### Finding the thickness of a film with (100) faces that gives HfO2 (Pca2_1) a chosen mean nearest-neighbour distance

Using the unnamed code with PBE, runs at several values of the thickness of a film with (100) faces are made until the mean nearest-neighbour distance of HfO2 (Pca2_1) is within 0.0010 Å of 2.0223 Å. Runs are available only at the following settings: 5.3, 7.9, 10.6 and 13.2 Å.

The search starts at 5.3 Å, which gives 1.9992 Å. A first run at the edge of the range gave too low a value. There is nothing further out to try, so the search moves inward to 10.6 Å, which yields 2.0160 Å. Going the same way a bit further, the run at 13.2 Å gives 2.0219 Å. That falls within the tolerance, which completes the search in three runs.